Out of 14 crystals that contain zirconium, the search looks for one with a mean nearest-neighbour distance of 2.77 Å ± 0.02 Å. Each candidate is calculated in turn with LDA in Quantum ESPRESSO.

For every candidate, the mean atomic mass is available in advance, as shown here.

```
candidate,structure,mean atomic mass (u)
ZrIr3,Cu3Au type,167.0
ZrTeSe,P3m1,99.3
Zr2Hf3N5,R-3m,78.8
Zr3Al3NiCu2,P-62m,60.0
Zr3CN,R-3,59.9
ZrCo2,cubic Laves,69.7
ZrVSi2,Pmmm,49.6
ZrTiN2,P3m1,41.8
Zr3Al3Cu2Pd,P-62m,65.3
Sr3ZrTi2O9,P-3m1,39.6
ZrS,NiAs type,61.6
ZrNi2Si2,I4/mmm,53.0
ZrTiO4,P-4m2,33.8
BaZr2PbO6,Pmm2,62.3
```

The search draws on a tendency seen in earlier results for crystals that contain zirconium, where those with a higher mean atomic mass mostly also have a larger mean nearest-neighbour distance. The search starts with Zr3CN, which gives 2.25 Å. This result is too low. A crystal with a higher mean atomic mass is therefore next. This is ZrTeSe, with a mean atomic mass of 99.3 u. It gives 2.72 Å. Since the result is below target, ZrIr3 is chosen for its higher mean atomic mass of 167.0 u. It gives 2.77 Å. The search therefore ends with this crystal, having required three runs in total.